Among 14 crystals that contain yttrium, a crystal with a density of states near the Fermi level of 0.42 states/eV per atom, within 0.03 states/eV per atom, was sought. Candidates were calculated one after another with PBE in FLEUR. Prior to these calculations, r2SCAN had been used to relax the crystal structures. The following table lists the known mean atomic mass of each candidate.

```
candidate  structure  mean atomic mass (u)
YB2           P6/mmm                    37
YAl2Si2        P-3m1                    40
YNbCS            R3m                    56
LaYCu2Sb4       P4mm                   105
LiYGe         P6_3mc                    56
Y2SbTe2S       P-3m1                    98
YC2           P6/mmm                    38
LuYZrTa         Pmm2                   134
YP2           P6/mmm                    50
YGa2          P6/mmm                    76
YC6            Pm-3m                    23
YMgGe       P6_3/mmc                    62
YB6            Pm-3m                    22
YAg             Cmcm                    98
```

Among crystals that contain yttrium, earlier results had shown that a higher mean atomic mass was mostly accompanied by a higher density of states near the Fermi level. I used this to choose the next candidate.

The search began with YAl2Si2, which gave 0.33 states/eV per atom. As the result lay below the target, YP2 was taken next for its higher mean atomic mass of 50 u, and it gave 0.40 states/eV per atom. The search therefore ended with this crystal, which came within the tolerance of the target.